**Selecting one of the crystals that contain indium by its maximum zone-centre phonon frequency without LO shift**

A maximum zone-centre phonon frequency without LO shift of 251.27 cm⁻¹, within 10.00 cm⁻¹, is sought among 12 crystals that contain indium. Candidates are calculated one after another with PET-OMat-S in UPET 0.3.1.

For each candidate, the mean nearest-neighbour distance was calculated earlier. These values appear below.

```json
[
  {"candidate": "Al2In4Sb3As3", "structure": "P3m1", "mean nearest-neighbour distance (Å)": 2.665},
  {"candidate": "AlGa4InAs6", "structure": "Cm", "mean nearest-neighbour distance (Å)": 2.499},
  {"candidate": "GaIn2As2P", "structure": "Immm", "mean nearest-neighbour distance (Å)": 2.694},
  {"candidate": "In4NiPd", "structure": "P4/mmm", "mean nearest-neighbour distance (Å)": 2.729},
  {"candidate": "In4Cu5Sn", "structure": "Cm", "mean nearest-neighbour distance (Å)": 2.656},
  {"candidate": "In2Fe3", "structure": "R-3m", "mean nearest-neighbour distance (Å)": 2.575},
  {"candidate": "InCuPI", "structure": "I2_12_12_1", "mean nearest-neighbour distance (Å)": 2.460},
  {"candidate": "ScZrInC", "structure": "P-6m2", "mean nearest-neighbour distance (Å)": 2.526},
  {"candidate": "In5AsP3N", "structure": "Imm2", "mean nearest-neighbour distance (Å)": 2.490},
  {"candidate": "ScAl2In2N5", "structure": "R3m", "mean nearest-neighbour distance (Å)": 1.994},
  {"candidate": "Nb6InTl", "structure": "Pm-3", "mean nearest-neighbour distance (Å)": 2.734},
  {"candidate": "In3BAs2P2", "structure": "Pm", "mean nearest-neighbour distance (Å)": 2.339}
]
```

Earlier results for crystals that contain indium suggest a rule. A larger mean nearest-neighbour distance mostly comes with a lower maximum zone-centre phonon frequency without LO shift. Candidates were chosen with this in mind.

The search starts with In5AsP3N. The result is 384.57 cm⁻¹. This is too high. A crystal with a larger mean nearest-neighbour distance is next. This is In4Cu5Sn, with a mean nearest-neighbour distance of 2.656 Å. It gives 194.34 cm⁻¹. A linear estimate from the last two results gives a mean nearest-neighbour distance of about 2.606 Å. The closest remaining crystal is In2Fe3, at 2.575 Å. Its result is 249.00 cm⁻¹. This crystal is the one sought. The search needed three runs in total.